The search concerns MgAg6Cl8 (Fm-3m) and asks which biaxial strain in the (110) plane brings its density to 4.981 g/cm³, within 0.005 g/cm³. The answer is obtained from PET-OMAD-S calculations in UPET. Calculations are available only at -1.6, -0.8, 0, +0.8 and +1.6 %.

Initially, a run is made at 0 %. It returns 4.954 g/cm³. The value obtained so far is too low. Since stretching a crystal usually lowers its density, the next setting is -1.6 %, which gives 4.998 g/cm³. A straight line through the two most recent results suggests the target near -0.98 %. The closest available setting is at -0.8 %, and there the value is 4.978 g/cm³. This lies within the tolerance, and no further runs are required.